The question addressed here is what biaxial strain in the (0001) plane gives GaBP2 (P3m1) a band gap of 0.472 eV, to within 0.008 eV. Each step is a calculation with rSCAN, carried out in VASP 6.6.1. Before these calculations, all geometries had been optimised using PBEsol. The available settings are limited to -0.5, 0, +0.5 and +1 %.

A first calculation at 0 % returns 0.537 eV. This is too high, and a single run does not show which direction to take, so a second run is made at +1 %. It gives 0.637 eV.

A straight line through the last two runs reaches the target at about −0.65 %. The nearest available setting is −0.5 %, which gives 0.475 eV. That lies close enough to 0.472 eV, and the search stops after three runs.